The question considered here is which of 10 crystals with the zinc-blende structure has a band gap of 5.49 eV, within 0.09 eV. The band gap is calculated for one candidate at a time with LAK in VASP 6.6.1. The volume per atom of each candidate, known from earlier calculations, is listed in the table below.

```
candidate  volume per atom (Å³)
PdSb                      28.64
SiGe                      22.15
TaC                       14.26
VN                        11.11
HgTe                      37.97
GeC                       12.23
CdSe                      30.26
InSb                      37.53
BN                         5.96
BP                        11.81
```

The choice follows a trend seen in earlier results for crystals with the zinc-blende structure, in which a larger volume per atom mostly goes with a smaller band gap.

The first calculation concerns TaC, and the result is 0.00 eV.

As the result falls short of the target, the next candidate should have a smaller volume per atom. BN, with 5.96 Å³, gives 5.48 eV.

Since this result is within the tolerance, the crystal in question is the one looked for.